**Finding a target maximum zone-centre phonon frequency without LO shift among crystals of space group R3m**

Among 11 crystals of space group R3m, which one has a maximum zone-centre phonon frequency without LO shift of 343.1 cm⁻¹ to within 10.0 cm⁻¹? We calculate the maximum zone-centre phonon frequency without LO shift with PBEsol in VASP, taking one candidate at a time. For each candidate, the bulk modulus is already known from earlier calculations, and we list it below.

| candidate | bulk modulus (GPa) |
|---|---|
| Al3InAs4 | 67 |
| Al3InSb4 | 51 |
| ZnAlSbSe | 55 |
| Al3InP4 | 81 |
| ZnS | 79 |
| ScAlIn2N4 | 204 |
| Hg2TeS | 48 |
| Al7Sb2As4P | 67 |
| ZnAlSbS | 57 |
| AlGa2In2Sb5 | 48 |
| AlN | 202 |

Earlier results for crystals of space group R3m show that those with a higher bulk modulus mostly have a higher maximum zone-centre phonon frequency without LO shift. We use this to guide the choice among the candidates.

The first candidate is Al7Sb2As4P. Its maximum zone-centre phonon frequency without LO shift is 426.4 cm⁻¹. To bring the value down, the next candidate is Hg2TeS, with a lower bulk modulus, namely 48 GPa. Its result is 239.2 cm⁻¹. A linear estimate based on the last two points places the target at a bulk modulus of roughly 59 GPa. We therefore calculate ZnAlSbS, whose bulk modulus of 57 GPa is closest, and obtain 407.1 cm⁻¹. The result lies above the target, and we therefore turn to a crystal with a lower bulk modulus: Al3InSb4, whose bulk modulus is 51 GPa. It gives 320.5 cm⁻¹. We are below the target, so a crystal with a higher bulk modulus comes next. For ZnAlSbSe, with 55 GPa, the value is 344.7 cm⁻¹. Since the result falls within the tolerance, the search ends with this crystal.